Finding the biaxial strain in the (001) plane that gives GaInN2 (P-4m2) a chosen volume per atom

For GaInN2 (P-4m2), the biaxial strain in the (001) plane is sought at which the volume per atom comes to 13.11 Å³ (within 0.03 Å³). The runs use r2SCAN in VASP. Runs are possible only at the following settings: -3, -2, -1 and 0 %.

The search starts at 0 %, which gives 13.42 Å³. The result so far is too high. As stretching a crystal usually gives it more volume, the search moves to -2 %, which yields 13.18 Å³.

By a straight line through the last two points, the target lies at about -2.6 %. -3 % is nearest and gives 13.05 Å³. The search ends without a match. Between -3 % and -2 % the result passes through 13.11 Å³, but neither run falls within the tolerance. -3 % comes closest with 13.05 Å³, and a straight line between the two results suggests about -2.5 %.